# Finding a crystal with a chosen ionisation energy among films that contain yttrium

Among 10 films that contain yttrium, a crystal is sought whose ionisation energy is 8.2 eV, within 0.1 eV. Each candidate is calculated in turn with SCAN, using VASP. Structural relaxation had been carried out earlier with PBE, not with the method of these calculations. From earlier calculations, the candidates have the following values of band gap.

| candidate | crystal structure | film | band gap (eV) |
|---|---|---|---|
| YSc3Al2In3N9(010) | – | 7 Å, Al at the surface | 1.0 |
| YN(110) | rock salt | 3.5 Å | 1.0 |
| NaYF4(11-20) | R-3m | 7.9 Å | 7.0 |
| La2YSc3In3N9(010) | – | 7 Å, La at the surface | 1.6 |
| YAl3N4(100) | C2/m | 19.8 Å | 1.4 |
| YSc3Ga2In3N9(010) | – | 7 Å, Ga at the surface | 0.6 |
| YAlO3(11-20) | R-3c | 10.6 Å | 4.5 |
| YScInN3(010) | – | 7 Å, Y at the surface | 1.6 |
| LaLu2YO6(11-20) | – | 8 Å, Y at the surface | 3.1 |
| YTaO4(100) | I-4m2 | 8.0 Å | 4.0 |

Earlier results for films that contain yttrium show that those with a larger band gap mostly have a higher ionisation energy. This guides the choice of candidates.

The calculation for LaLu2YO6(11-20), the first candidate, gives an ionisation energy of 4.7 eV. The value lies below the target. The next candidate has a larger band gap: NaYF4(11-20), at 7.0 eV, which gives 8.2 eV. This matches the target of 8.2 eV within the tolerance, so the search is complete.